### Choice of biaxial strain in the (001) plane for a set density of ScInN2 (P-4m2)

Which biaxial strain in the (001) plane gives ScInN2 (P-4m2) a density of 5.223 g/cm³? The tolerance is 0.007 g/cm³. Runs with PET-OMAD-S in UPET settle this. Each run must use one of the settings -2, -1, 0, +1 and +2 %.

Run one is at 0 %. It gives 5.253 g/cm³. It is known that stretching a crystal usually lowers its density. The value reached so far is too high. The next run therefore uses +2 %. Its result is 5.196 g/cm³.

By a linear estimate, the target lies near +1.1 %. The next run uses +1 %, which is nearest. It gives 5.221 g/cm³. This lies within the tolerance, and the search ends.